Which pressure gives MgZn3Se2S2 (P3m1) a lattice parameter c of 12.94 Å, to within 0.02 Å? Runs with PET-OMat-S in UPET settle the question. Only the settings 0, 2, 4 and 8 GPa are available for runs.

You start at 4 GPa and obtain 12.82 Å.

So far the result is too low. We know that pressure usually shortens the lattice parameters. This tells us which side to search, and the next run uses 2 GPa, which gives 12.94 Å. With this result the search is complete.